# A search through crystals that contain silicon for a given mean nearest-neighbour distance

The task is to find a crystal among 13 crystals that contain silicon whose mean nearest-neighbour distance is 2.08 Å. A deviation of 0.03 Å is allowed. We calculate one candidate after another with PBE in VASP.

For all candidates, the mean atomic mass is known in advance. It is listed below.

| candidate | mean atomic mass (u) |
|---|---|
| Pt2Si3 (P6_3/mmc) | 94.9 |
| ZrTiSi2O8 (P1) | 26.9 |
| Si7Ge2Sn3C2 (Cm) | 51.6 |
| W4Si5Ge3 (Cm) | 91.1 |
| KSiSn2P3 (Pmc2_1) | 56.8 |
| FeNiSiGe (P2_1) | 53.8 |
| ZrSi4GeN8 (R3m) | 27.7 |
| PdMoSi2 (P4/mmm) | 64.6 |
| Pt6SiGe2 (P-6) | 149.3 |
| Nb2Si3C5 (R3m) | 33.0 |
| CeCuSiH (P-3m1) | 58.2 |
| Si4Ge3SnC2 (Cm) | 47.3 |
| ZrWSi (P3m1) | 101.0 |

The choice is guided by earlier results for crystals that contain silicon. In those, the mean atomic mass and the mean nearest-neighbour distance mostly increase together. A higher mean atomic mass therefore points to a larger mean nearest-neighbour distance. The first candidate is Si7Ge2Sn3C2. Its mean nearest-neighbour distance comes out as 2.19 Å. This is too high. So we pick a crystal with a lower mean atomic mass: Nb2Si3C5, with 33.0 u. It gives 1.96 Å. The last two results give a linear estimate. The target should lie at a mean atomic mass of about 42.7 u. Among those left, Si4Ge3SnC2 is closest at 47.3 u. It yields 2.10 Å. The tolerance is met. We have found the crystal we were looking for.